# Screening crystals of space group Pm-3m for a set shear modulus

We search 13 crystals of space group Pm-3m for a shear modulus of 23 GPa, allowing 3 GPa either way. One candidate at a time, the shear modulus is calculated with SevenNet-0 in SevenNet. Earlier calculations provide the mean nearest-neighbour distance of every candidate, as listed here.

```
candidate  mean nearest-neighbour distance (Å)
Sc3TiN4                                  2.224
Nb4N                                     2.349
Gd3ZnC                                   2.670
Mg3ZnO4                                  2.139
Zr3HfN4                                  2.299
PdCu3N                                   2.100
Mg3CdN                                   2.389
Rb4ClF3                                  3.037
MgZn3Se4                                 2.708
SnPb3S4                                  2.982
Hf4C3N                                   2.311
ZnSn3Te4                                 3.124
Mg3ZnSe4                                 2.744
```

Earlier results for crystals of space group Pm-3m show that those with a larger mean nearest-neighbour distance mostly have a lower shear modulus. We use this to guide the choice among the candidates. We begin with Mg3ZnSe4, which gives 33 GPa. The value lies above the target, so we turn to SnPb3S4, whose mean nearest-neighbour distance of 2.982 Å is larger. It comes out at 22 GPa. That makes this crystal the one we wanted, and the search is done.